At which biaxial strain in the (0001) plane does the density of Zn3Ag (P-6m2) come to 7.79 g/cm³, within 0.02 g/cm³? We answer this with calculations using PBE in VASP. Only the settings 0, +1.2, +2.4 and +3.6 % were available for the calculations.

Our first run is at 0 %, and it comes out at 8.05 g/cm³. The value so far is too high. Since stretching a crystal usually lowers its density, the next setting should lie on the side that corrects this, so we try +1.2 %, which gives 7.94 g/cm³.

Drawing a straight line through the last two results, we expect the target at about +2.8 %. The nearest setting we can use is +2.4 %. It gives 7.80 g/cm³. With this result inside the tolerance, we can stop the search.